At which strain along [0001] under uniaxial stress does the transverse strain of FeCoPd (P3m1) equal 0.83 %, within 0.08 %? Calculations with PBEsol in VASP settle it. Settings are fixed in advance. They are -2, -1, +1 and +2 %, and runs are possible at these only.

The opening run uses -1 %. It yields 0.42 %. The value so far is too low. It is known that a crystal that is stretched in one direction usually shrinks across it. The next setting is therefore -2 %. It gives 0.88 %. This lies within the tolerance. The search took two runs.